Identifying crystals that contain sulfur with a target band gap

From a pool of 11 crystals that contain sulfur, one candidate at a time is calculated with WC in Quantum ESPRESSO, with the goal of finding a band gap of 0.346 eV to within 0.060 eV. Prior to these calculations, all structures were relaxed using PBE. The candidates and their known values of the mean atomic mass are given in the following table.

| candidate | mean atomic mass (u) |
|---|---|
| Ga2S3 (Cc) | 47 |
| MgHgS2 (P3m1) | 72 |
| Mg2HgSn2S5 (I4/mmm) | 65 |
| Sr2PtS2O2 (Imm2) | 67 |
| CdPb2S3 (P-3m1) | 104 |
| KCrS2 (R-3m) | 39 |
| HgPb2S3 (P-3m1) | 119 |
| Pb3SeS2 (I4/mmm) | 127 |
| In2S3 (Cc) | 65 |
| CuAgS (Cmcm) | 68 |
| Li6S2ICl (P4/mmm) | 27 |

For crystals that contain sulfur, earlier data suggest that the band gap is mostly smaller where the mean atomic mass is higher, which is used to direct the search.

Li6S2ICl is calculated first and gives 3.589 eV. As this exceeds the target, a crystal with a higher mean atomic mass is chosen next: Pb3SeS2, with 127 u, which gives 0.327 eV. This crystal thus satisfies the target, and the search ends after two runs in total.